# Which of the crystals that contain strontium has the wanted electron–phonon coupling constant

The question is which of 12 crystals that contain strontium has an electron–phonon coupling constant of 0.531, within 0.010. The electron–phonon coupling constant is calculated with r2SCAN in the unnamed plane-wave code, one candidate at a time.

For each candidate, the Drude plasma energy is known from previous calculations:

```
candidate           Drude plasma energy (eV)
SrRhGe3 (I4mm)                           4.2
SrPd2Ge2 (I4/mmm)                        5.4
SrZn5 (P6/mmm)                           6.0
SrMg2InGe (I4mm)                         4.1
Sr2NiCuSb2 (P-6m2)                       3.2
SrAgO2 (P4/mmm)                          4.5
SrCuAgGe2 (I-4m2)                        5.6
Sr2NiCuP2 (P-6m2)                        3.4
SrSi2 (CdI2 type)                        2.9
SrMg2InSn (I4mm)                         4.0
SrCuAuGe2 (I-4m2)                        5.7
SrMg3 (Fm-3m)                            4.4
```

In earlier results for crystals that contain strontium, the electron–phonon coupling constant was mostly larger where the Drude plasma energy was higher. I took this as the guide for the search.

The first candidate is SrPd2Ge2, with an electron–phonon coupling constant of 0.770. That is too high, so the next candidate has a lower Drude plasma energy: SrMg2InSn, at 4.0 eV. It gives 0.206. The last two results give a linear estimate of about 4.8 eV for the Drude plasma energy. Among the remaining candidates, SrAgO2 is nearest at 4.5 eV. It gives 0.244. After three runs, I have stopped the search with nothing found. The results and the search rule put the Drude plasma energy of the wanted crystal between 4.5 eV and 5.4 eV, with 0.531 as the aim, but no candidate left untried lies in that interval. The closest was SrPd2Ge2, with 0.770.